Among 11 films that contain tellurium, we looked for one with an electron affinity of 4.6 eV, allowing 0.1 eV, and evaluated the candidates one by one with PBEsol in VASP 6.6.1. Earlier calculations provide the band gap for the candidates, as summarised in the table.

| candidate | crystal structure | film | band gap (eV) |
|---|---|---|---|
| KAgTe(100) | P4/nmm | 14.2 Å | 0.844 |
| MgHgTeSe(11-20) | P3m1 | 8.9 Å | 1.274 |
| MgHg2Te3(100) | I-4m2 | 4.6 Å | 1.478 |
| YAgTe2(100) | P-42_1m | 17.3 Å | 0.629 |
| HgTe(10-10) | wurtzite | 15.9 Å | 0.177 |
| GaInTe2(11-20) | R-3m | 4.3 Å | 0.439 |
| GeSnTe2(11-20) | R3m | 8.6 Å | 0.445 |
| Mg3Te2S(11-20) | P3m1 | 8.7 Å | 2.417 |
| Pb5Te2Se2S(11-20) | R3m | 8.8 Å | 0.976 |
| Pb5TeSe4(100) | C2/m | 18.9 Å | 0.478 |
| BeTe(110) | zinc blende | 11.9 Å | 1.573 |

In earlier results for films that contain tellurium, the electron affinity was mostly smaller where the band gap was larger. The search uses this as a guide. A first calculation for KAgTe(100) yields an electron affinity of 2.7 eV. The result is under the target, so the next choice was HgTe(10-10), with its smaller band gap of 0.177 eV. It gives 4.7 eV. That is close enough to the target, 4.6 eV, and the search ends with this crystal after two runs.